Task: find the biaxial strain in the (001) plane at which NiAs2 (Pnnm) has a volume per atom of 15.98 Å³ (tolerance 0.02 Å³). Method: PBEsol, in VASP 6.6.1. Restriction: the setting is limited to -1.6, -0.8, 0, +0.8 and +1.6 %.

Starting at +1.6 %: 16.21 Å³. The value so far is too high. Since stretching a crystal usually gives it more volume, the next setting is +0.8 %, on the side this indicates. It gives 16.11 Å³. The last two runs, joined by a straight line, put the target near -0.24 %. Run at 0 %, the closest available: 15.99 Å³. That meets the target of 15.98 Å³ within the tolerance, so no further run is needed.